Search for a target band gap among crystals that contain tin

Calculations with PBE in GPAW are used to find, among 13 crystals that contain tin, one whose band gap equals 3.125 eV within 0.100 eV. One candidate is calculated at a time. Earlier calculations give the following values of formation energy for the candidates.

```
candidate,formation energy (eV/atom)
BaAl2SnO6 (R32),-2.2640
In2Cu3PdSn2 (Pm),-0.0364
SnS2 (Fd-3m),-0.3895
InAuPdSn (P3m1),-0.3522
Si4GeSn2CO16 (C2),-1.9528
Ba2TiSnO6 (Amm2),-2.6202
Cu7Ag2Sn2Bi (P3m1),0.1222
BaSrZrSnO6 (I-4),-2.7515
Si2SnS6 (C2),-0.4487
BaNiSnTe4 (I-4),-0.5107
ZrHfSn2S8 (C222),-0.8256
LiBe2GeSn (P4/nmm),0.0881
Na2In3Sn2Pb (Pmmm),-0.0992
```

The search draws on a tendency seen in earlier results for crystals that contain tin, where those with a higher formation energy mostly have a smaller band gap.

The first calculation, for Si2SnS6, yields 1.436 eV.

Since the result is below target, Si4GeSn2CO16 is chosen for its lower formation energy of -1.9528 eV/atom. It gives 3.155 eV.

This crystal is the one that was sought, and the search ends here.